Which of 13 crystals of space group I-4 that contain sulfur has a shear modulus of 23.42 GPa, within 1.00 GPa? We calculate the shear modulus with r2SCAN in GPAW, one candidate at a time.

The table below gives the mean nearest-neighbour distance for each candidate, taken from earlier calculations.

```
candidate   mean nearest-neighbour distance (Å)
In2CdS4                                   2.487
ZnInCdCuS4                                2.371
ZnCu2SiS4                                 2.213
Al4SeC2S                                  2.082
InTlAg2S4                                 2.510
ZnAlCdAgS4                                2.343
In4SeC2S                                  2.301
NaSrLiGeS4                                2.429
Li2ZnSiS4                                 2.239
GeSnS4                                    2.256
Ga4Ge2SeS                                 2.438
ZnBeGaCuS4                                2.196
ZnAg2SiS4                                 2.271
```

For crystals of space group I-4 that contain sulfur, earlier results suggest that the shear modulus is mostly lower where the mean nearest-neighbour distance is larger. We use this as a guide.

First, ZnCu2SiS4 is calculated, with a result of 38.20 GPa.

The result lies above the target, so we pick ZnAlCdAgS4, whose mean nearest-neighbour distance of 2.343 Å is larger. Its result is 23.16 GPa.

This crystal meets the target within the tolerance, and no further candidates need to be checked.